## Ti3SbO2 (P-3m1): the pressure at which a target volume per atom is reached

The volume per atom of Ti3SbO2 (P-3m1) is to be brought to 12.97 Å³, within 0.04 Å³, by choice of the pressure. Runs at several settings are calculated with SOGGA11 in VASP 6.6.1. The runs are restricted to 0, 3, 6, 9 and 12 GPa.

A first run at 9 GPa gives 12.58 Å³.

It is known that pressure lowers the volume per atom. With the current value too low, the search was therefore moved to 3 GPa, which gave 13.00 Å³.

Since the tolerance is satisfied, the search stops at this point, after two runs.

Between the runs, interpolation gives about 3.43 GPa for exactly 12.97 Å³.